We look for the biaxial strain in the (0001) plane at which NbN (NiAs type) has a minimum optical phonon frequency of 192.8 cm⁻¹. A difference of 2.0 cm⁻¹ is allowed. The runs use PET-MAD-S 1.6 in UPET. We can only run the calculation at -2, -1, 0, +1 and +2 %. No other settings are available.

The first setting is +1 %. It gives 166.2 cm⁻¹. This lies below the target. A second run at +2 % shows the direction. It gives 157.3 cm⁻¹. By a straight line through the last two runs, the target lies near -2.0 %. The nearest setting is -2 %. It yields 191.7 cm⁻¹. That is within the tolerance, so the search stops here.